**Searching for a wanted elastic constant C11 across crystals that contain copper**

Here we search among 13 crystals that contain copper for an elastic constant C11 of 154 GPa. A result within 7 GPa counts as a match. We calculate the candidates one after another with LDA in VASP 6.6.1.

Before we begin, it helps to look at the formation energy of each candidate. The values come from earlier calculations and are shown below.

```
candidate              formation energy (eV/atom)
Cu5AgCl6 (P3m1)                           −0.5279
CoCu2 (fluorite)                           0.7408
AlCu (CsCl type)                          −0.1655
ScInCu2O4 (P-3m1)                         −2.0354
Al2CuIr (Heusler)                         −0.5984
ScGaCu2O4 (P-3m1)                         −2.1317
ScAlCu2O4 (P-3m1)                         −2.4834
CuScO2 (R-3m)                             −2.6777
AlCuAu (half-Heusler)                     −0.1259
Be2CuAs2 (P-3m1)                           0.0562
AlCuSeS (R3m)                             −0.7069
Al5Ni2Cu2Pt (P3m1)                        −0.5195
Li2CuBi (Heusler)                         −0.2283
```

Among crystals that contain copper, a higher formation energy mostly goes together with a lower elastic constant C11, as earlier results show. This gives us a useful hint for choosing the next candidate. The first candidate is Al2CuIr. Its elastic constant C11 comes out as 215 GPa. The result is above the target. Moving to a higher formation energy leads to CoCu2, whose formation energy is 0.7408 eV/atom. The calculation gives 146 GPa. Too low, so next comes Be2CuAs2 with a lower formation energy of 0.0562 eV/atom, giving 151 GPa. This matches the target of 154 GPa, so this crystal is the one we were looking for. The search took three runs.